This section records a search for the pressure that brings the change in volume per atom of InCu2Au (F-43m) to -6.7 %, with a tolerance of 0.3 %. All runs use r2SCAN+D3(BJ) in GPAW 26.7.0. Calculations are available only at the following settings: 4, 8, 12 and 16 GPa.

Starting at 16 GPa, the result is -8.7 %. With the first value too low at an end of the available range, all remaining settings lie on one side of it. Next comes 12 GPa, at which the result is -6.9 %. That is close enough to -6.7 %, and no further runs are made. In total two runs were needed.